# Adjusting thickness of a film with (110) faces to reach a chosen mean nearest-neighbour distance in LiCl (rock salt)

Task: find the thickness of a film with (110) faces at which the mean nearest-neighbour distance of LiCl (rock salt) reached 2.2928 Å, within 0.0090 Å. Calculations were run with r2SCAN in the unnamed code. Only the settings 3.6, 8.9, 14.3 and 19.7 Å were available for runs.

The series began at 8.9 Å, with a result of 2.4447 Å. Too high. With only one point the direction was not known, so a second run followed at 19.7 Å, giving 2.4835 Å.

The change went away from the target. Reversed to 3.6 Å, which gave 2.2947 Å. This result was close enough to the target of 2.2928 Å, within the tolerance, and the search was finished.